Selecting from crystals that contain cadmium by mean nearest-neighbour distance

The workflow calculates the mean nearest-neighbour distance of 10 crystals that contain cadmium, one at a time. It stops when a result lies within 0.0300 Å of 1.9972 Å. The calculations use PBE+D4 in CP2K 2026.2.

The following table lists the mean atomic mass of the candidates, which is already known.

\begin{tabular}{lr}
\hline
candidate & mean atomic mass (u) \\
\hline
Zn3CdO4 (Amm2) & 46.57 \\
Cd4SeS3 (P-43m) & 78.10 \\
Cd2HgSeS2 (P3m1) & 94.75 \\
MgCdTe2 (R3m) & 97.98 \\
CsCdF3 (cubic perovskite) & 60.46 \\
CdAg2 (P6\_3/mmc) & 109.38 \\
Zn3CdSe4 (Amm2) & 78.05 \\
Li2CdSiSe4 (I-4) & 58.78 \\
Zn3CdS4 (Amm2) & 54.60 \\
MgZn2CdO4 (Amm2) & 41.43 \\
\hline
\end{tabular}

Earlier results for crystals that contain cadmium show that those with a higher mean atomic mass mostly have a larger mean nearest-neighbour distance. This guides the choice of candidates. The first candidate is Cd2HgSeS2. Its mean nearest-neighbour distance comes out as 2.5744 Å. The value exceeds the target. A crystal with a lower mean atomic mass is chosen next: Zn3CdO4, at 46.57 u. It gives 2.0005 Å. This crystal meets the tolerance. The search among candidates is complete.